# Choosing the biaxial strain in the (001) plane for a desired density in GeBiSbTe4 (P2)

This section determines the biaxial strain in the (001) plane for which GeBiSbTe4 (P2) attains a density of 6.311 g/cm³, to within 0.010 g/cm³, using SevenNet-l3i5 calculations in SevenNet. Runs can be carried out only at -2.4, -1.2, 0, +1.2 and +2.4 %, so the answer has to be found among these settings.

Starting at 0 %, the calculation returns 6.384 g/cm³. Stretching a crystal usually lowers its density, as is known from physics. With the current value too high, this fixes the side on which the next setting lies, and +2.4 % was therefore run. Its result was 6.247 g/cm³.

Drawing a straight line through the last two runs places the target near +1.3 %. The closest setting that can be used is +1.2 %, and there the result is 6.314 g/cm³. This is close enough to the target to end the search, which took three runs in total.